# Which strain along [11-20] under uniaxial stress brings the volume per atom of Ag5SnPbO6 (P312) to a set value?

You vary the strain along [11-20] under uniaxial stress for Ag5SnPbO6 (P312) until its volume per atom comes to 15.08 Å³ within 0.01 Å³. The calculations run in MACE with MACE-MPA-0. For this task, you pick your runs from -2.25, -1.5, -0.75 and 0 % and from nothing else.

Run one uses 0 % and returns 15.21 Å³. The current value is too high. From physics we know that stretching a crystal usually gives it more volume, so −1.5 % is the sensible next choice. It yields 15.13 Å³. A linear estimate from the last two runs points to about −2.44 %. You take the closest setting, −2.25 %, and get 15.08 Å³. That meets the target within the tolerance. The search ends here, after three runs.

The table below lists every run described above, in the order in which they were made.

<table>
<tr><th>strain (%)</th><th>volume per atom (Å³)</th></tr>
<tr><td>0</td><td>15.21</td></tr>
<tr><td>−1.5</td><td>15.13</td></tr>
<tr><td>−2.25</td><td>15.08</td></tr>
</table>